Which of 15 crystals of four elements reaches a band gap of 0.4 eV, within 0.1 eV? To answer this, the band gap is computed with PBE+D2 in Quantum ESPRESSO 7.5 for one candidate at a time. The structures used here were relaxed beforehand with PBEsol, a separate method from the one used for the properties.

Already known for every candidate, the mean atomic mass is given in the following table.

| candidate | mean atomic mass (u) |
|---|---|
| AlGa2As2P (I-4m2) | 57.87 |
| In4SbAs2P (Pm) | 95.23 |
| GaCd2AgO4 (P2/m) | 58.30 |
| AlGa2PN2 (I-4m2) | 37.57 |
| Cd2FeAgO4 (P2/m) | 56.57 |
| YAlInN3 (C2/m) | 45.45 |
| Al2GaIn3N6 (Cm) | 46.02 |
| MgCu2SnTe4 (I-4) | 97.56 |
| Sr2H2BrCl (P4mm) | 48.77 |
| Al2GaInSe6 (P-3m1) | 71.23 |
| ZnGa6SiN8 (P-42m) | 38.99 |
| AlInSbP (Pmm2) | 73.63 |
| SrZrCo4Ge4 (C2/m) | 70.51 |
| AlIn3As2N2 (Pm) | 68.66 |
| AlGaSbP (R3m) | 62.36 |

For crystals of four elements, a higher mean atomic mass has mostly been found together with a smaller band gap in earlier results. The search uses this to decide which candidate to calculate next.

1. The search starts with Sr2H2BrCl, and the calculation gives 3.9 eV.
2. Since the result lies above the target, a crystal with a higher mean atomic mass is taken next: MgCu2SnTe4, at 97.56 u, which gives 0.0 eV.
3. Following a straight line through the previous two results, the target should lie at a mean atomic mass near 92.56 u. Of the crystals not yet calculated, In4SbAs2P (95.23 u) is closest, giving 0.0 eV.
4. This is too low, so the next candidate should have a lower mean atomic mass. The choice is AlInSbP, whose mean atomic mass is 73.63 u, and it gives 0.3 eV.

The target is met by AlInSbP, with 0.3 eV, and the workflow finishes after four runs.